Which of 13 crystals of space group Pm has a mean nearest-neighbour distance of 2.355 Å, within 0.040 Å? We calculate the mean nearest-neighbour distance one candidate at a time with r2SCAN in VASP 6.6.1.

We list the known mean atomic mass for each candidate here.

```
candidate   mean atomic mass (u)
InAg                         111
AlInB2N4                      27
Zn2Hg2Se3S                   100
Al3InAs4                      62
TaNbAs2                      106
AlGaInSb3                     96
TaNb2MoAs8                    89
ZnCd2HgSe4                   101
CoNi3SiGe3                    60
NiPt2RuSi4                    83
Pb8Se5S3                     134
NiPdSiGe                      66
Ga4PN3                        44
```

Among crystals of space group Pm, a higher mean atomic mass has mostly gone with a larger mean nearest-neighbour distance in earlier results. We use this to pick candidates.

ZnCd2HgSe4 comes first, and its mean nearest-neighbour distance is 2.563 Å. The result is above the target. Next is NiPt2RuSi4, with a lower mean atomic mass of 83 u, giving 2.370 Å. This crystal fits the search, and no further candidates need to be checked.